We want the strain along [0001] under uniaxial stress that brings the transverse strain of CuAuSn2 (P-3m1) to -0.86 %. A deviation of up to 0.09 % is accepted. The runs use PBEsol, in GPAW 26.7.0. Bear in mind that the runs are limited to -3, -1.5, +1.5 and +3 %.

We start at -3 %. The result is 0.87 %. The result so far is too high. Physics gives a guide here: a crystal that is stretched in one direction usually shrinks across it. Following it, we choose +1.5 % and obtain -0.43 %.

A straight line through the last two runs reaches the target at about +3.0 %. The nearest setting available is +3 %. It gives -0.86 %. This is within the tolerance, so the search ends.

The runs above are summarised in the table that follows, in the order in which they were made.

```json
[
  {"strain (%)": -3, "transverse strain (%)": 0.87},
  {"strain (%)": 1.5, "transverse strain (%)": -0.43},
  {"strain (%)": 3, "transverse strain (%)": -0.86}
]
```